This search looks for the biaxial strain in the (10-10) plane that brings the band gap of MgZnSi2O6 (R3) to 4.39 eV within 0.01 eV. All runs use PBEsol in VASP 6.6.1. Runs are possible at 0, +0.5, +1 and +1.5 % only, so the answer has to be one of these settings.

The first run, at 0 %, gives 4.54 eV. Starting at the edge of the range produced a result that was too high. The search therefore continues on the one remaining side with +0.5 %, for which the calculation gives 4.47 eV.

From a linear estimate through the last two runs, the target lies near +1.07 %, so the next run is at +1 %, the closest setting available. It gives 4.39 eV. With this value inside the tolerance, the search stops after three runs.